Among 9 crystals that contain aluminium, one with a formation energy of −2.12 eV/atom (tolerance 0.07 eV/atom) is sought. Candidates are calculated one after the other with r2SCAN in VASP 6.6.1.

Previous calculations have established the volume per atom of each candidate. These values are collected here.

| candidate | volume per atom (Å³) |
|---|---|
| AlIr (CsCl type) | 13.42 |
| AlBiO3 (P6_3/mmc) | 12.80 |
| AlBP2 (P3m1) | 15.96 |
| NbAlSiGeO8 (I-4m2) | 10.14 |
| AlAgSe2 (R3m) | 25.06 |
| AlCuPt2 (I4/mmm) | 13.77 |
| Al5BAs6 (P3m1) | 21.43 |
| TiTaNbAl9 (Fmm2) | 15.66 |
| AlGaIn2As2P2 (Cmm2) | 24.16 |

Among crystals that contain aluminium, a larger volume per atom has mostly gone together with a higher formation energy in earlier results. The search uses this as a guide.

1. Starting with AlAgSe2, we obtain a formation energy of −0.56 eV/atom.
2. The result lies above the target. We therefore move to a smaller volume per atom and calculate TiTaNbAl9 (15.66 Å³), which yields −0.44 eV/atom.
3. For TiTaNbAl9 the value moved the wrong way, which shows that the volume per atom is not the only factor. The search continues from here. Since the value is too high, the next candidate is AlBiO3, with a smaller volume per atom of 12.80 Å³. Its result is −2.11 eV/atom.

This crystal is the one sought, and the search ends with three runs in total.